### Finding the right biaxial strain in the (010) plane for a chosen density in Ni4Si3Ge (Pm)

Calculations with PBE, run in VASP 6.6.1, are used here to find the biaxial strain in the (010) plane that brings the density of Ni4Si3Ge (Pm) to 6.418 g/cm³ within 0.004 g/cm³. The calculations can only be run at a fixed set of settings: -1.2, 0, +1.2 and +2.4 %.

The first run, at 0 %, gives 6.451 g/cm³. The result so far is too high, and physics points the way: stretching a crystal usually lowers its density. Moving accordingly to +1.2 % gives 6.419 g/cm³. That meets the target within the tolerance, so no further runs are needed.